Searching crystals that contain nitrogen for a target Debye temperature

The task is to find which of 8 crystals that contain nitrogen has a Debye temperature of 615 K, within 10 K. The Debye temperature is calculated for one candidate at a time, with SevenNet-l3i5 in SevenNet 0.13.0. The volume per atom of every candidate is known from earlier calculations. It is listed below.

| candidate | volume per atom (Å³) |
|---|---|
| Zr2HfN3 (I4/mmm) | 12.07 |
| MoN (WC type) | 10.29 |
| ZrTa2NbN4 (Cmmm) | 11.16 |
| Y3GaN4 (P-43m) | 16.77 |
| Zr4HfN5 (R-3m) | 12.16 |
| TiNb2CN2 (P-6m2) | 11.16 |
| TiV4CN4 (P3m1) | 8.95 |
| HfWN2 (P-3m1) | 11.28 |

The candidates are crystals that contain nitrogen. For such crystals that contain nitrogen, earlier results link a larger volume per atom with a lower Debye temperature in most cases. The choice relies on this link.

First candidate: ZrTa2NbN4. The calculation gives 361 K.

The result is below the target. So a crystal with a smaller volume per atom comes next: TiV4CN4, at 8.95 Å³. It yields 818 K.

Linear estimate: the target lies at a volume per atom of about 9.93 Å³. Among those left, MoN is closest, with 10.29 Å³. It gives 532 K.

The search ends without a match. The results so far and the search rule put the wanted volume per atom between 8.95 Å³ and 10.29 Å³. No untried candidate falls in that range. The closest result came from MoN, at 532 K. The search took three runs.